### Which pressure gives AgInTe2 (I-42d) the required density

The task is to find the pressure at which the density of AgInTe2 (I-42d) reaches 5.903 g/cm³, within 0.010 g/cm³. HSE06 calculations in the unnamed code provide the answer. The available runs cover 0, 0.5, 1, 1.5 and 2 GPa and no settings in between.

The first run, at 2 GPa, gives 6.064 g/cm³.

The current result is too high, and pressure raises the density. The search therefore tries 1.5 GPa next and obtains 6.002 g/cm³.

A linear estimate from the last two results points to roughly 0.70 GPa, so the next run goes to 0.5 GPa, the closest available setting, and returns 5.870 g/cm³.

Since the results at 0.5 GPa and 1.5 GPa bracket the target, we try 1 GPa, which lies in between, and get 5.937 g/cm³.

No setting meets the tolerance. The target of 5.903 g/cm³ lies between the results for the neighbouring settings 0.5 GPa and 1 GPa, but neither result comes close enough. The nearer one is 0.5 GPa, with 5.870 g/cm³, and a straight line between the two results reaches the target at about 0.75 GPa.

For reference, the table lists each run described above in order of execution.

<table>
<tr><th>pressure (GPa)</th><th>density (g/cm³)</th></tr>
<tr><td>2</td><td>6.064</td></tr>
<tr><td>1.5</td><td>6.002</td></tr>
<tr><td>0.5</td><td>5.870</td></tr>
<tr><td>1</td><td>5.937</td></tr>
</table>